## Ga2Cd3Pt3 (Pmm2): setting the volume per atom by varying the strain along [001] under uniaxial stress

A volume per atom of 18.773 Å³, within 0.007 Å³, is targeted for Ga2Cd3Pt3 (Pmm2) by varying the strain along [001] under uniaxial stress. All runs were made in UPET with PET-OMat-S. Only a fixed set of settings can be used for the runs, namely -0.8, 0, +0.8 and +1.6 %.

Starting at 0 %, the result is 18.733 Å³.

The value so far is too low. Since stretching a crystal usually gives it more volume, the next run uses +0.8 %, which gives 18.771 Å³. That lies within the tolerance, and no further runs were needed.